At which biaxial strain in the (100) plane does Pb3TeSe2 (C2/c) attain a density of 7.924 g/cm³, within 0.010 g/cm³? The question was addressed by a series of PBE calculations in VASP. Calculations are available only at -2.4, -1.6, -0.8 and 0 %.

The first setting tested was 0 %, giving 7.886 g/cm³.

It is known that stretching a crystal usually lowers its density. Because the current value is too low, −0.8 % was chosen next, and it yielded 7.948 g/cm³.

Between −0.8 % and 0 %, two adjacent settings, the target of 7.924 g/cm³ is crossed, but neither result is close enough to it. The nearest value is 7.948 g/cm³, for −0.8 %. By linear interpolation, the target would be reached at about −0.49 %.